Search among crystals of space group R3 that contain oxygen for a target minimum direct gap

The aim is to find, among 11 crystals of space group R3 that contain oxygen, one with a minimum direct gap of 2.77 eV, within 0.10 eV. Candidates are calculated one after the other with PBE in the unnamed code.

The table lists the volume per atom of every candidate, taken from earlier calculations.

| candidate | volume per atom (Å³) |
|---|---|
| Mg2HfSiO6 | 10.27 |
| LuAl3O6 | 9.82 |
| LiTa2HO6 | 9.88 |
| Li2NbVO6 | 10.37 |
| LaSc2GaO6 | 12.33 |
| GaIn3O6 | 12.37 |
| HfTiInCuO6 | 12.14 |
| Mg5ZnO6 | 12.21 |
| Li2NbSbO6 | 10.74 |
| HfTiGaCuO6 | 11.04 |
| Mg2SiSnO6 | 10.31 |

Earlier results for crystals of space group R3 that contain oxygen show that those with a larger volume per atom mostly have a smaller minimum direct gap. This guides the choice of candidates. Run 1: LiTa2HO6, with a minimum direct gap of 3.68 eV. Above target, so the next candidate is Li2NbVO6, with a larger volume per atom of 10.37 Å³. It gives 2.77 eV. The search ends with this crystal.